A search among crystals that contain cadmium for a chosen band gap

Using PBE in Quantum ESPRESSO, I calculated the band gap for one candidate at a time, to find which of 12 crystals that contain cadmium reaches 2.2 eV within 0.1 eV. All structures had first been relaxed with PBEsol, and the calculations were made on those. The known values of mean atomic mass for the candidates are these:

```
candidate,structure,mean atomic mass (u)
MnCdSeS,R3m,69.59
Zn6CdHgS8,P3m1,60.11
La2CdPd2,P4/mbm,120.61
Cd4HgTe5,I-4,128.82
Cd2SeS,R-3m,83.96
ZrCdAu6SeS5,P1,116.05
CdSnH2O4,Pm,37.14
ZnCdTeSe,R3m,96.09
Cd3HgSe4,P3m1,106.71
Mg3CdTe3Se,Pmm2,80.89
Cd2Re2O7,Fd-3m,64.48
Ca3MgCdO5,Imm2,33.69
```

Earlier results for crystals that contain cadmium show that those with a higher mean atomic mass mostly have a smaller band gap. I used this to guide the choice of candidates.

Starting with Cd2SeS, I obtained a band gap of 0.0 eV.

To bring the value up, the next crystal needed a lower mean atomic mass. I took Ca3MgCdO5, with 33.69 u, and the result was 2.4 eV.

Joining the last two results by a straight line suggests a mean atomic mass of about 37.88 u. I took CdSnH2O4 (37.14 u), the nearest of those left, and obtained 1.2 eV.

I regret that the search ended without finding a crystal that meets the requirement. By the rule that guided it and by the results obtained, the mean atomic mass of the wanted crystal should fall between 33.69 u and 37.14 u. No untried candidate lies in that interval. Of all the crystals computed, Ca3MgCdO5 came closest, with 2.4 eV.